A search among crystals that contain lithium for a prescribed formation energy

The aim is to identify, from 11 crystals that contain lithium, a crystal whose formation energy equals −0.41 eV/atom with a tolerance of 0.06 eV/atom. Candidates are calculated one after another with PBEsol in Quantum ESPRESSO. Known values of the mean atomic mass for all candidates are summarised as follows.

| candidate | structure | mean atomic mass (u) |
|---|---|---|
| LiMgAuSn | F-43m | 86.7 |
| Li2MnO2 | P-3m1 | 20.2 |
| LiZr2Hf | Pmm2 | 92.0 |
| Li4CdAu2Sn | R3m | 81.6 |
| LiAg2F4 | spinel | 42.7 |
| LiAu | CsCl type | 102.0 |
| Li6MgCl8 | Fm-3m | 23.3 |
| LiNbO3 | P4/mbm | 29.6 |
| LiPd | R-3m | 56.7 |
| NaLiMoSnO6 | R3 | 34.1 |
| Li2AgPSe4 | I-42m | 58.6 |

Previous results for crystals that contain lithium reveal a positive correlation: those with a higher mean atomic mass mostly exhibit a higher formation energy. This informs the order of evaluation.

1. The search starts with Li4CdAu2Sn, yielding −0.49 eV/atom.
2. As this falls short of the target, a crystal with a higher mean atomic mass is chosen next: LiMgAuSn, with 86.7 u, which gives −0.45 eV/atom.

This crystal thus satisfies the target, and the search ends after two runs in total.